Which of 9 crystals of space group Pm that contain nitrogen has a density of 5.1 g/cm³, within 0.2 g/cm³? To find out, we calculate the density of one candidate after another with r2SCAN in the unnamed plane-wave code. To guide the choice, the table below gives the known mean atomic mass of every candidate.

| candidate | mean atomic mass (u) |
|---|---|
| ZrHfCN | 74 |
| ScAl2GaN4 | 28 |
| TiSi4GeN8 | 25 |
| SiGe4SnN8 | 39 |
| HfSi4GeN8 | 34 |
| AlGa2As2N | 55 |
| Hf5GeN8 | 77 |
| Ge2SiN4 | 33 |
| ZrSi4GeN8 | 28 |

The choice of candidates is guided by earlier results for crystals of space group Pm that contain nitrogen, in which a higher mean atomic mass mostly came with a higher density.

1. The first candidate is HfSi4GeN8, and its density comes out as 4.8 g/cm³.
2. That is below the target, so we choose SiGe4SnN8, whose mean atomic mass of 39 u is higher. It gives 5.2 g/cm³.

The search is complete after two runs, with this crystal as the result.